Which of 15 crystals of three elements has a mean nearest-neighbour distance of 1.877 Å, within 0.050 Å? To find out, I calculated the mean nearest-neighbour distance with PET-OMAD-S in UPET for one candidate after another.

I already had the mean atomic mass of each candidate. The list follows.

```json
[
  {"candidate": "WMo3N4 (P2/m)", "mean atomic mass (u)": 65.96},
  {"candidate": "Cd2B2O5 (P-1)", "mean atomic mass (u)": 36.27},
  {"candidate": "SiPbP2 (I-42d)", "mean atomic mass (u)": 74.31},
  {"candidate": "Ta5SbAs3 (Cm)", "mean atomic mass (u)": 139.03},
  {"candidate": "TiWO4 (Pnc2)", "mean atomic mass (u)": 49.28},
  {"candidate": "Na3PSe4 (I-43m)", "mean atomic mass (u)": 51.98},
  {"candidate": "Ca2SbI (R-3m)", "mean atomic mass (u)": 82.20},
  {"candidate": "ZrSiO4 (Cmmm)", "mean atomic mass (u)": 30.55},
  {"candidate": "Sc2GaN3 (P3m1)", "mean atomic mass (u)": 33.61},
  {"candidate": "TiTaC2 (R-3m)", "mean atomic mass (u)": 63.21},
  {"candidate": "TaVH (Cm)", "mean atomic mass (u)": 77.63},
  {"candidate": "Cd3SnTe4 (P4/mmm)", "mean atomic mass (u)": 120.79},
  {"candidate": "Hg2SeS (P-4m2)", "mean atomic mass (u)": 128.05},
  {"candidate": "TiSi3C4 (Amm2)", "mean atomic mass (u)": 22.52},
  {"candidate": "Pb5Te4Se (I4/mmm)", "mean atomic mass (u)": 162.54}
]
```

For crystals of three elements, the earlier data suggest a pattern: the mean atomic mass and the mean nearest-neighbour distance mostly rise together. So when I needed a larger mean nearest-neighbour distance, I looked at candidates with a higher mean atomic mass.

I calculated Cd3SnTe4 first. The result was 3.001 Å. The value lies above the target, so I went on to TiSi3C4, whose mean atomic mass is lower (22.52 u). It gave 1.906 Å. The value is close enough to 1.877 Å, so this crystal is the one I wanted, found after two runs.